The share of In replaced by Ga at which the lattice parameter a of InAs (zinc blende) reaches 5.88 Å, within 0.02 Å, is sought here by calculations with PET-MAD-S 1.6 in UPET. The settings considered here are restricted to 0, 25, 50, 75 and 100 %.

An initial run is made at 100 % and results in 5.67 Å.

The first calculation used the setting at one end of the range and gave a value below the target. The search was accordingly restricted to the remaining side, where 50 % yielded 5.89 Å. This meets the target: at 50 %, a value of 5.89 Å is obtained, after two runs in total.